Zn2TeS (P3m1): biaxial strain in the (0001) plane required for a target phonon-limited hole mobility at 300 K

Calculations with PBEsol in Quantum ESPRESSO 7.5 serve to find the biaxial strain in the (0001) plane at which the phonon-limited hole mobility at 300 K of Zn2TeS (P3m1) equals 131.54 cm²/(V s) within 2.00 cm²/(V s). For the mobility, the bands were fitted to HSE06 in VASP, and the electron–phonon couplings come from a GGA in Quantum ESPRESSO. Runs could be performed at 0, +1, +2 and +3 % and at no other settings.

Starting at 0 %, the result is 153.48 cm²/(V s).
The value from the first run, made at an extreme setting, exceeds the target. With the search thus confined to one side, +1 % follows and gives 143.60 cm²/(V s).
A linear estimate from the last two runs puts the target near +2.2 %. The closest setting available is +2 %, which gives 130.80 cm²/(V s).
The search thus ends after three runs, the target of 131.54 cm²/(V s) being met within the tolerance.